**Searching crystals of space group I-42m for a chosen formation energy**

We search 16 crystals of space group I-42m for a formation energy of −0.45 eV/atom, within 0.10 eV/atom. Candidates are calculated one by one with MACE-MPA-0 in MACE 0.3.16. From earlier calculations, the candidates have these mean nearest-neighbour distances:

```
candidate      mean nearest-neighbour distance (Å)
Mn4CoNiCu2Sb4                                 2.56
Cu2HgSnSe4                                    2.50
ZrHf2SnO8                                     2.05
SrCaHf2O6                                     2.18
In2CdGeP4                                     2.45
SrCaTi2O6                                     2.09
KAg2PS4                                       2.34
CaTa2PbO6                                     2.16
MnAg2SnS4                                     2.46
ZnCd3S4                                       2.45
NaLaHf2O6                                     2.18
SrCaZr2O6                                     2.20
Zr3HfO8                                       2.07
KLaRu2O6                                      2.12
BeCdPb2As4                                    2.44
Zr3SnO8                                       2.07
```

In crystals of space group I-42m, a larger mean nearest-neighbour distance tends to come with a higher formation energy. Earlier results show this, and it steers the next pick.

BeCdPb2As4 is tried first. Its formation energy is 0.02 eV/atom.

That is too high. So we take a crystal with a smaller mean nearest-neighbour distance: KAg2PS4, at 2.34 Å. It gives −0.49 eV/atom.

So this crystal is the one. The search took two runs.